Which of 9 crystals that contain yttrium has a formation energy of −3.11 eV/atom, within 0.08 eV/atom? The formation energy is calculated with PBE in SIESTA, one candidate at a time.

As a guide, the following table gives the mean atomic mass of each crystal, already known.

```
candidate          mean atomic mass (u)
Y2ScNbO7 (Cm)                     38.88
Y2InN3 (Immm)                     55.78
YScN2 (P3m1)                      40.47
KYAg8 (C2/m)                      99.10
YAl3F12 (Im-3m)                   24.86
YCd4AsO4 (P4/mmm)                 67.75
Y2TiAlO6 (P4/mmm)                 34.87
LuYO3 (I4/mcm)                    62.37
KYSn2O6 (P4/mmm)                  46.14
```

Earlier results for crystals that contain yttrium show that those with a higher mean atomic mass mostly also have a higher formation energy, and this guides the choice among the candidates.

The first calculation, for KYSn2O6, yields −2.06 eV/atom. The result exceeds the target, and the search turns to a lower mean atomic mass. The choice is YAl3F12, at 24.86 u, which yields −3.66 eV/atom. A linear estimate from the last two results gives a mean atomic mass of about 32.18 u. Y2TiAlO6 is nearest among those left. Its mean atomic mass is 34.87 u, and it gives −3.14 eV/atom. This is the crystal the search was meant to find, and it took three runs to reach it.